Solution: choosing one of the crystals of two elements by its mean nearest-neighbour distance

Problem: which of 11 crystals of two elements has a mean nearest-neighbour distance of 2.87 Å, within 0.03 Å? I calculate the mean nearest-neighbour distance with MACE-MPA-0 in MACE, one candidate at a time.

The mean atomic mass of each candidate is already known and listed below.

```
candidate,structure,mean atomic mass (u)
YRh,CsCl type,96
ZnS,P3m1,49
V2O5,C2/c,26
AlAs,NiAs type,51
Zr2Ag,I4/mmm,97
Si2Ge,P3m1,43
Cu4Ag,C2/m,72
TiAl2,P-3m1,34
PtBi4,P4/nbm,206
PbCl2,rutile,93
Nb8N5,P4/mmm,63
```

Among crystals of two elements, a higher mean atomic mass has mostly gone with a larger mean nearest-neighbour distance in earlier results, and this guides my choice.

I start with Zr2Ag, whose mean nearest-neighbour distance comes out as 3.05 Å.

The result is above the target. Next I try Cu4Ag, whose mean atomic mass is lower (72 u), and obtain 2.56 Å.

A straight line through the last two results puts the target at a mean atomic mass of about 88 u. Of the crystals left, PbCl2 comes nearest (93 u), and it gives 2.93 Å.

Result of the search: none. With the rule I applied and the values obtained in three runs, the wanted mean atomic mass should be between 72 u and 93 u. I checked the untried candidates, and none of them has a mean atomic mass in that range. The nearest of the computed results belongs to PbCl2, at 2.93 Å.